## Finding the strain along [0001] under uniaxial stress at which Cu2TeSe (P-6m2) reaches a target transverse strain

Calculations with PBEsol in the unnamed code are used to find the strain along [0001] under uniaxial stress at which the transverse strain of Cu2TeSe (P-6m2) equals −0.6 % to within 0.1 %. Within this work, runs are possible at -1.6, -0.8, +0.8 and +1.6 % and at no other settings.

Starting at +0.8 %, the calculation gives −0.3 %.

It is known that a crystal that is stretched in one direction usually shrinks across it. With the present value too high, the next run therefore uses +1.6 %, which yields −0.6 %. Here the tolerance is met, and the search stops after two runs in total.